At which biaxial strain in the (001) plane does the volume per atom of Al2AsP (P-4m2) reach 21.58 Å³, to within 0.05 Å³? Calculations with GFN1-xTB in tblite 0.8.0 can answer that. The search is confined to 0, +1.5, +3 and +4.5 %, as these are the only settings at which runs can be made.

To begin with, a calculation at +1.5 % yields 21.72 Å³. It is well established that stretching a crystal usually gives it more volume. Given that the current value is too high, 0 % is the natural next choice, and it yields 21.45 Å³. Neither 0 % nor +1.5 % lands within the tolerance, although these neighbouring settings give results on either side of 21.58 Å³. The nearer one is 0 %, with 21.45 Å³. Interpolating in a straight line, the target would be reached at about +0.7 %.